Calculations with r2SCAN+D3(BJ) in GPAW 26.7.0 are used to find the strain along [1-100] under uniaxial stress at which NbReSe2S2 (P-6m2) attains a density of 6.991 g/cm³, to within 0.006 g/cm³. Runs can be carried out at -2, -1, 0, +1 and +2 %, and at no other setting.

The first run, at -2 %, gives 7.046 g/cm³. It is known that stretching a crystal usually lowers its density. As the result so far is too high, the search moves to 0 %, where the value is 7.004 g/cm³.

Following a straight line through the two latest results leads to about +0.6 %. The nearest setting, +1 %, produces 6.976 g/cm³. The search ends without a setting that satisfies the tolerance. The results for 0 % and +1 %, adjacent among the available settings, bracket the target of 6.991 g/cm³ without falling within the tolerance of it. The closest result is 7.004 g/cm³, obtained with 0 %. A straight line between the two results meets the target near +0.5 %.

The table below collects the runs described above in chronological order.

```
strain (%),density (g/cm³)
-2,7.046
0,7.004
1,6.976
```